Goal: a lattice parameter a of 4.8359 Å for Ta2S5 (Cmmm), within 0.0040 Å, by adjusting the pressure. All runs use r2SCAN in VASP. The workflow only runs at a fixed set of settings, so I can choose among 0, 1.5, 3 and 4.5 GPa and no other values.

The first run, at 0 GPa, gives 4.8825 Å. So far the result has been too high. Pressure usually shortens the lattice parameters, which is why I chose 3 GPa for the next run. The result was 4.8467 Å. A straight line through the last two runs reaches the target at about 3.9 GPa. The nearest available setting is 4.5 GPa, which gives 4.8274 Å. This search found no setting within the tolerance. The target, 4.8359 Å, lies between the results of the neighbours 3 GPa and 4.5 GPa. I keep 4.5 GPa as the closest, with 4.8274 Å, and a linear estimate between the two gives about 3.8 GPa.